Problem: find the biaxial strain in the (0001) plane at which the in-plane stress of LaYH6O6 (P-6) reaches −1.4 GPa within 0.3 GPa. The in-plane stress is calculated with MS2 in VASP 6.6.1. Runs can be performed at -2.4, -1.2, +1.2 and +2.4 %, and at no other setting.

Run 1: at +2.4 %, result 2.4 GPa. It is known that more stretching needs more tensile stress. With the present value too high, the next run uses −1.2 % and gives −1.4 GPa. With this result the target of −1.4 GPa is reached within the tolerance, and the search stops.